# Search among crystals that contain tantalum for a given longitudinal speed of sound

Task: among 13 crystals that contain tantalum, find one with a longitudinal speed of sound of 5.46 km/s, within 0.10 km/s. Method: PET-OMat-S. Program: UPET 0.3.1. One candidate per run.

Known values of mean nearest-neighbour distance from earlier calculations are given in the table for each candidate.

```json
[
  {"candidate": "TaMo3N4", "structure": "R-3m", "mean nearest-neighbour distance (Å)": 2.1739},
  {"candidate": "TaIr", "structure": "P4/mmm", "mean nearest-neighbour distance (Å)": 2.8109},
  {"candidate": "TaSi5C6", "structure": "P3m1", "mean nearest-neighbour distance (Å)": 1.9179},
  {"candidate": "Zr3TaC4", "structure": "Pm-3m", "mean nearest-neighbour distance (Å)": 2.3215},
  {"candidate": "Hf2TaNbCN3", "structure": "P4mm", "mean nearest-neighbour distance (Å)": 2.1899},
  {"candidate": "TaMoN2", "structure": "P-6", "mean nearest-neighbour distance (Å)": 2.0591},
  {"candidate": "Ta3Ge5", "structure": "Pmmm", "mean nearest-neighbour distance (Å)": 2.6524},
  {"candidate": "Ta3W2C5", "structure": "C2/m", "mean nearest-neighbour distance (Å)": 2.1863},
  {"candidate": "TaCo6W", "structure": "P4/mmm", "mean nearest-neighbour distance (Å)": 2.5322},
  {"candidate": "Ta3NbC4", "structure": "Cmmm", "mean nearest-neighbour distance (Å)": 2.2330},
  {"candidate": "TaNb2W5", "structure": "I4/mmm", "mean nearest-neighbour distance (Å)": 2.7973},
  {"candidate": "HfTi2TaN4", "structure": "P2/m", "mean nearest-neighbour distance (Å)": 2.1723},
  {"candidate": "HfTaVC3", "structure": "P3m1", "mean nearest-neighbour distance (Å)": 2.1914}
]
```

For crystals that contain tantalum, earlier results link mean nearest-neighbour distance and longitudinal speed of sound. A larger mean nearest-neighbour distance mostly comes with a lower longitudinal speed of sound. The choice below follows this.

The first candidate, Ta3Ge5, gives 4.49 km/s.

Too low. So the next candidate has a smaller mean nearest-neighbour distance. This is Zr3TaC4, at 2.3215 Å. Result: 7.49 km/s.

A straight line through the last two results puts the target at a mean nearest-neighbour distance of about 2.5454 Å. Of the candidates left, TaCo6W comes nearest with 2.5322 Å, and it gives 5.66 km/s.

Result: no match found. The target was 5.46 km/s. The search rule and the completed runs place the expected mean nearest-neighbour distance between 2.5322 Å and 2.6524 Å. None of the remaining candidates falls in that interval. Closest value: 5.66 km/s, for TaCo6W.